# Finding the strain along [010] under uniaxial stress that gives Pb2SeS (Pmm2) a chosen density

Using PBE in VASP 6.6.1, we look for the strain along [010] under uniaxial stress at which the density of Pb2SeS (Pmm2) equals 7.55 g/cm³ to within 0.01 g/cm³. For this question the available settings are -0.5, 0, +0.5 and +1 %. Intermediate values cannot be run.

The first run, at +1 %, gives 7.52 g/cm³. The result so far is too low, and stretching a crystal usually lowers its density. On that basis the search continues with 0 %, which returns 7.58 g/cm³.

A linear estimate from the last two runs puts the target near +0.50 %. We run at +0.5 %, the closest setting available, and get 7.55 g/cm³. The result lies within the tolerance, which completes the search after three runs.

The table below lists all of the runs described above, in the order in which they were made.

```
strain (%)  density (g/cm³)
1                      7.52
0                      7.58
0.5                    7.55
```